The aim here is to find the biaxial strain in the (0001) plane for which Mo2TeSe3 (P3m1) has a band gap of 1.043 eV, within 0.005 eV, using HSE06@PBE calculations in GPAW. The geometries were taken from a preceding relaxation with rev-vdW-DF2. Runs are limited to -0.8, 0, +0.8 and +1.6 %, and no intermediate settings are available.

We begin at 0 %, which gives 1.122 eV. As the result is too high and the direction of change is not yet known, a second calculation follows at +0.8 %. It yields 1.094 eV. Drawing a straight line through the two most recent points gives about +2.26 % for the target. The closest setting we can use is +1.6 %, and it yields 1.041 eV. The deviation from the target is now within the tolerance. In all, three runs were made.

All runs mentioned in this section appear in the table that follows, arranged in the order of their execution.

| strain (%) | band gap (eV) |
|---|---|
| 0 | 1.122 |
| 0.8 | 1.094 |
| 1.6 | 1.041 |